To find the share of Si replaced by Ge that brings the density of Si4PbC5 (R3m) to 6.3 g/cm³ (within 0.1 g/cm³), I ran a series of PBEsol calculations with the unnamed plane-wave code. The choice is limited to 0, 25, 50, 75 and 100 %, so any answer has to be one of those.

A first calculation at 25 % comes out at 5.9 g/cm³. This falls short of the target. To find out which way to move, the next run is at 50 %, and it comes out at 6.3 g/cm³. That is within the tolerance, so the search stops here.